### Which biaxial strain in the (001) plane puts the minimum direct gap of ZnTe (zinc blende) where I want it

I want to find the biaxial strain in the (001) plane at which the minimum direct gap of ZnTe (zinc blende) reaches 1.280 eV, within 0.010 eV, using PBE+D3 calculations in SIESTA 5.4.2. For this, I am restricted to runs at 0, +0.75, +1.5 and +2.25 %.

Run 1 at +1.5 %: 1.139 eV.

That is too low, and one run does not tell me which way to go, so I made a second run at +0.75 %. It gives 1.206 eV.

The last two runs, joined by a straight line, point to about -0.08 %. The closest I can take is 0 %, which gives 1.275 eV.

Good enough: the result is within tolerance, and I made three runs in total.